We calculate the minimum direct gap of 12 crystals of space group P3m1 that contain selenium one by one with WC in GPAW 26.7.0 until one reaches 0.56 eV within 0.05 eV. A relaxation with PBEsol provides the crystal structures used here.

We start from the known mean atomic mass of the candidates, listed below.

```
candidate,mean atomic mass (u)
Mg3Cd3SeS5,54.1
Zn5CdTe5Se,96.4
Zn6SeS5,52.6
MgCdSeS,61.9
Ge3TeSeS,76.1
Zn5PbTe5Se,104.3
MgPbTeSe,109.5
MgZn2Se3,65.3
ZnPbTeSe,119.8
ZnPb2Se3,119.4
ZnCd2Se3,87.9
Pb3TeSeS,143.4
```

The choice follows a trend from earlier results for crystals of space group P3m1 that contain selenium: where the mean atomic mass is higher, the minimum direct gap is mostly smaller. For the first candidate, Zn6SeS5, the calculation yields 1.51 eV. The value exceeds the target, so we move to Zn5PbTe5Se, whose mean atomic mass of 104.3 u is higher. It gives 0.17 eV. A straight line through the last two results crosses the target at a mean atomic mass near 89.3 u. We therefore calculate ZnCd2Se3, whose mean atomic mass of 87.9 u is closest, and get 0.53 eV. This crystal is the one the search looks for, so it ends here.